For BeAl (WC type), which pressure gives a volume per atom of 12.193 Å³ within 0.090 Å³? Calculations with LDA in GPAW decide. The admissible settings are 0, 4, 8, 12 and 16 GPa, and no others.

Run 1 (0 GPa): 12.366 Å³. It is known that pressure lowers the volume per atom. With the value too high, the search moves to 8 GPa, which gives 11.521 Å³. Target bracketed by 0 GPa and 8 GPa. Next: 4 GPa, giving 11.908 Å³. Between 0 GPa and 4 GPa there is no further setting, and the target of 12.193 Å³ lies between their results. Neither result is within the tolerance. The best available is 0 GPa, which gives 12.366 Å³. Interpolating linearly gives an estimate of about 1.5 GPa for the target.